### A crystal with a set longitudinal speed of sound among crystals of space group Pm-3m

Goal: among 13 crystals of space group Pm-3m, one with a longitudinal speed of sound of 3.185 km/s, within 0.200 km/s. Candidates run one by one with PBEsol in VASP 6.6.1. Mean nearest-neighbour distance for each candidate, from earlier calculations:

| candidate | mean nearest-neighbour distance (Å) |
|---|---|
| YPb3S4 | 2.9075 |
| Ba3SrF8 | 2.5684 |
| Pt4SeS3 | 2.5201 |
| Rb3BrO | 2.9515 |
| CdNi3N | 2.0585 |
| NdB6 | 1.8345 |
| SnPb3Te4 | 3.2019 |
| Ba3PbF8 | 2.5987 |
| CsK3Br4 | 3.3896 |
| CsRb3Cl4 | 3.3260 |
| BaCa3S4 | 2.9335 |
| ZrV3C4 | 2.1400 |
| Sc4Sb3As | 2.8609 |

For crystals of space group Pm-3m, earlier results link a larger mean nearest-neighbour distance mostly to a lower longitudinal speed of sound, which guides the next choice. The first candidate, Ba3SrF8, gives 4.555 km/s. To bring the result down, YPb3S4 was tried, having a larger mean nearest-neighbour distance of 2.9075 Å. It gives 3.648 km/s. By a straight line through the last two points, the target lies near 3.0806 Å in mean nearest-neighbour distance. SnPb3Te4 (3.2019 Å) is nearest and gives 3.245 km/s. It is within tolerance, so this is the crystal sought.